The band gap of crystals that contain bismuth: locating a target value

Which crystal has a band gap of 0.631 eV, within 0.080 eV? There are 14 crystals that contain bismuth to choose from. We calculate the band gap for one at a time, with LDA in GPAW 26.7.0. Before these calculations, the structures had been relaxed with HSE06.

For every candidate we already know the mean atomic mass. The table gives it.

```
candidate     structure  mean atomic mass (u)
AlBiO3               Cm                 56.79
Ba2Ca2BiAsS        I4mm                 95.83
SrAgBiSe3        P2_1/m                106.90
NbBiO4             P2/c                 60.98
Li9BiSb2           Immm                 42.91
Na2BiSbO4            C2                 55.09
Ba4BiPSe           I4mm                124.03
Ba2Ca2BiSbS        I4mm                102.52
GaBiO3               Cm                 65.34
BiVO4          I4_1/amd                 53.99
Ge2Bi2Te5            Cm                133.47
MgSnBiP      I2_12_12_1                 95.74
BaSrScBiO6           R3                 57.49
Ge2Bi2O7          Fd-3m                 61.38
```

Among crystals that contain bismuth, a higher mean atomic mass mostly goes with a smaller band gap. This is known from earlier results, and it guides our choice.

Start with BaSrScBiO6. Its band gap is 2.205 eV. Too high. We move to a higher mean atomic mass and choose SrAgBiSe3 (106.90 u). This gives 0.645 eV. This crystal is the one we were looking for.